Search over strain along [110] under uniaxial stress for a target transverse strain in ScTaPd6 (P4/mmm)

We have been determining, by calculation with PET-OMat-S in UPET, which strain along [110] under uniaxial stress gives ScTaPd6 (P4/mmm) a transverse strain of 0.902 % to within 0.090 %. The set of settings we were able to run comprises -3, -1.5, +1.5 and +3 % and nothing else.

The first run, at +3 %, gave -0.871 %. The value obtained so far was too low, and since a crystal that is stretched in one direction usually shrinks across it, the search moved to -1.5 %, which gave 0.422 %. Drawing a straight line through the two most recent results puts the target near -3.2 %. We therefore chose -3 %, which is as close as the settings allow, and found 0.845 %. The result matches the target of 0.902 % within the tolerance, and with three runs made the search was finished.